### Search among crystals that contain aluminium for a target minimum direct gap

The question was which of 11 crystals that contain aluminium had a minimum direct gap of 1.6 eV, within 0.2 eV. It was answered by LDA calculations in VASP, one candidate after another. The table below lists the volume per atom of the candidates, taken from earlier calculations.

<table>
<tr><th>candidate</th><th>volume per atom (Å³)</th></tr>
<tr><td>Al2InAs3 (P3m1)</td><td>24.1</td></tr>
<tr><td>BaHfAl2O6 (R32)</td><td>10.4</td></tr>
<tr><td>Sc2AlGaO6 (P-6m2)</td><td>10.4</td></tr>
<tr><td>TaAlGe2O6 (Fm-3m)</td><td>11.0</td></tr>
<tr><td>Al4GaInN6 (P3m1)</td><td>11.2</td></tr>
<tr><td>LiAlH2CO5 (Imma)</td><td>8.7</td></tr>
<tr><td>La2ScAlO6 (P-6m2)</td><td>13.8</td></tr>
<tr><td>AlGaIn2O6 (P-6m2)</td><td>11.0</td></tr>
<tr><td>Al2GaN3 (Imm2)</td><td>10.6</td></tr>
<tr><td>Al2O3 (R-3c)</td><td>8.4</td></tr>
<tr><td>Al2GaAs3 (Imm2)</td><td>22.4</td></tr>
</table>

In earlier results for crystals that contain aluminium, those with a larger volume per atom mostly had a smaller minimum direct gap, and this trend guided the search.

First, TaAlGe2O6 was calculated, giving 2.0 eV. The result was above the target, and the next candidate was chosen with a larger volume per atom. This was Al4GaInN6 (11.2 Å³), which gave 1.5 eV. The search ended here, since this crystal was the one being looked for.